### Finding the pressure that gives VGaO4 (Cmmm) a target lattice parameter b

This workflow looks for the pressure that brings the lattice parameter b of VGaO4 (Cmmm) to 6.357 Å, with a tolerance of 0.010 Å. The calculations use SevenNet-l3i5 in SevenNet. No run can be made at settings other than 0, 5, 10 and 15 GPa.

The starting point is 0 GPa, and the result there is 6.638 Å. The next setting follows from the fact that pressure usually shortens the lattice parameters. Since the value so far is too high, the run is made at 10 GPa, and the result is 6.423 Å. A straight line through the last two runs reaches the target at about 13.1 GPa. The nearest available setting is 15 GPa, which gives 6.350 Å. This result is within the tolerance, so the search ends here.